We set out to find which of 10 crystals of four elements has a maximum zone-centre phonon frequency without LO shift of 653.06 cm⁻¹, within 20.00 cm⁻¹, calculating the maximum zone-centre phonon frequency without LO shift with PBEsol in VASP for one candidate at a time. For each of the candidates, the bulk modulus is available from previous calculations, as shown below.

| candidate | structure | bulk modulus (GPa) |
|---|---|---|
| Sr2MgSO6 | Fm-3m | 150.75 |
| YMg2SbC | P4/mmm | 81.75 |
| Cs2AgSbCl6 | Fm-3m | 30.95 |
| AlGaAg2S4 | I-42m | 73.77 |
| LiIn2AgSe4 | I-4 | 41.37 |
| SiGe2SnO8 | P2/m | 231.53 |
| Y2AlInN4 | P-4m2 | 126.23 |
| Al2BAs2P | I-4m2 | 92.03 |
| ScAlAsP | Pmn2_1 | 66.53 |
| Al3Ga3AsN5 | P3m1 | 146.31 |

Among crystals of four elements, a higher bulk modulus has generally gone together with a higher maximum zone-centre phonon frequency without LO shift in earlier results, so the search was steered accordingly.

We began with YMg2SbC and obtained a maximum zone-centre phonon frequency without LO shift of 516.69 cm⁻¹.

That was lower than wanted, so the search continued with Al3Ga3AsN5, which has a higher bulk modulus at 146.31 GPa. Its result was 733.52 cm⁻¹.

From a linear estimate based on the last two results we expected the target near a bulk modulus of 122.35 GPa, so we took Y2AlInN4, the closest remaining candidate at 126.23 GPa, and obtained 641.81 cm⁻¹.

With this result the sought crystal had been found, and no further candidates were examined.